# Searching crystals that contain cobalt for a crystal of given formation energy

Out of 15 crystals that contain cobalt, which has a formation energy of -0.41 eV/atom, within 0.04 eV/atom? I computed candidates one after another with PBE in Quantum ESPRESSO 7.5. Each candidate's mean atomic mass is known in advance:

```
candidate      structure  mean atomic mass (u)
CoRuSi2           P4/mmm                 54.04
Ga2CoO4           spinel                 37.48
Fe2Co3Ni3           R-3m                 58.07
Mn2Al3InCo2         Fmmm                 52.94
Ti4CoNi2IrSi4         Pm                 56.03
Co2PbCO             Fmmm                 70.62
CoNiPtSi6           I4mm                 53.47
Mn3CoB2             Fmm2                 40.89
MnAl4CoNi4          P4mm                 45.66
Fe3Co2              R-3m                 57.08
TiCo                R-3m                 53.40
MnCoTe2            P-3m1                 92.27
CoNiRu2Si8           R3m                 45.37
Mn2GaCoN          P4/mmm                 50.51
CoNiPt2Si8           R3m                 61.04
```

Among crystals that contain cobalt, those with a higher mean atomic mass have mostly had a higher formation energy in earlier results. That guides which candidate to try.

1. Starting with Co2PbCO: 0.07 eV/atom.
2. Too high. A lower mean atomic mass should help, so Ti4CoNi2IrSi4 (56.03 u) comes next and yields -0.85 eV/atom.
3. Joining the last two results by a straight line, the target falls at a mean atomic mass of about 63.01 u. Next is CoNiPt2Si8, at 61.04 u: -0.41 eV/atom.

So this one matches -0.41 eV/atom, and the search ends here.